We want the density of Sr3SbAs (Pm-3m) at 4.119 g/cm³, within 0.010 g/cm³, and need the pressure that gets us there. Method: PBEsol, program: Quantum ESPRESSO. The available settings are limited to 0, 0.5, 1, 1.5 and 2 GPa, and the answer must be sought among these.

At 0 GPa the first run comes out at 4.001 g/cm³. 0.5 GPa is the next setting to try, since the current value is too low and pressure raises the density. It comes out at 4.062 g/cm³. The linear estimate says about 0.97 GPa. We ran the nearest available setting, 1 GPa, and got 4.121 g/cm³. This falls within the tolerance of the target, and the search ends after three runs.